The 10 candidates are crystals of space group R3m, and the aim is a minimum direct gap of 1.846 eV within 0.090 eV. Calculations use r2SCAN+D3(BJ)-ATM in the unnamed plane-wave code, one candidate per run.

Known formation energy of the candidates, from previous calculations:

| candidate | formation energy (eV/atom) |
|---|---|
| MoS2 | -1.063 |
| Al2GaIn2N5 | -0.732 |
| Al2InBP4 | -0.311 |
| Ga2O3 | -2.032 |
| Ga2TeSe | -0.522 |
| Cd5Te4Se | -0.565 |
| Al2GaIn2As5 | -0.453 |
| Al2GaIn2Sb5 | -0.201 |
| Al2GaIn2P5 | -0.509 |
| Sc2AlIn2N5 | -1.097 |

Among crystals of space group R3m, a higher formation energy has mostly gone with a smaller minimum direct gap in earlier results. The choice is guided by this.

A first calculation, for Al2InBP4, gives 0.531 eV. Since the last value falls short of the target, a candidate with a lower formation energy is chosen. Sc2AlIn2N5 (-1.097 eV/atom) gives 2.747 eV. A straight line through the last two points meets the target at a formation energy of about -0.777 eV/atom. Al2GaIn2N5 is taken as nearest, at -0.732 eV/atom, and gives 1.104 eV. From a straight line through the two latest results, a formation energy of about -0.897 eV/atom is expected to meet the target. MoS2, with -1.063 eV/atom, is nearest among the remaining ones. Result: 1.792 eV. This crystal matches the target, so the search is stopped. Total: four runs.